Target: an in-plane stress of -2.7 GPa, within 0.5 GPa, for La3Ni2B2N3 (I4/mmm). Setting varied: biaxial strain in the (001) plane. Method: MACE-MPA-0 in MACE 0.3.16. Calculations are available only at -2.4, -1.2, +1.2 and +2.4 %.

The first run, at -2.4 %, gives -5.6 GPa. So far the result is too low. Because more stretching needs more tensile stress, the search moves to -1.2 %. The result there is -2.6 GPa. This matches the target within the tolerance. The search ends here, after two runs. Exactly -2.7 GPa would follow at about -1.24 %, by interpolation between the runs.